Suppose we want the in-plane stress of MgScS2I (I-4m2) to be 0.40 GPa, give or take 0.08 GPa. What biaxial strain in the (001) plane is needed? Calculations with BLYP, using VASP, will tell us. Only the following settings are available for the runs: -1.5, -0.75, +0.75 and +1.5 %.

The first run, at -1.5 %, gives -0.80 GPa.

So far the value is too low. Since more stretching needs more tensile stress, the next setting to try is +0.75 %, which gives 0.37 GPa.

That falls within the tolerance, and the search is complete.